This search determined the biaxial strain in the plane normal to [001] at which the pressure of WC (P-6m2) equalled 13.3 GPa within 0.4 GPa, using PBE in the unnamed plane-wave code. At no setting other than -2.07, -1.94, -1.5, +0.18, +2.15, +2.36 and +4.29 % was a run possible.

The run at +4.29 % came first and gave -20.4 GPa.

The result up to this point was too low. Because stretching a crystal lowers the pressure in it, the setting was changed to +0.18 %. This gave -1.0 GPa.

From the last two runs, a linear estimate placed the target at roughly -2.85 %. The nearest setting available was -2.07 %, which gave 13.1 GPa.

This met the tolerance, and the search stopped after three runs.